# How the biaxial strain in the (11-20) plane controls the minimum direct gap of K3Li3AsP (R3m)

Using PBEsol in GPAW 26.7.0 with local orbitals, we look for the biaxial strain in the (11-20) plane that brings the minimum direct gap of K3Li3AsP (R3m) to 1.04 eV, within 0.01 eV. What we have to work with is a fixed set of settings, namely -1.5, -0.75, 0, +0.75 and +1.5 %.

We start at +0.75 %, which gives 1.00 eV. That is too low, and from a single run we can't tell which way to move, so the second run goes at -0.75 %. It gives 1.06 eV. The linear estimate from the last two runs is about -0.25 %. We take 0 %, as close as we can get, which gives 1.04 eV. That is within the tolerance of the target, so the search stops here.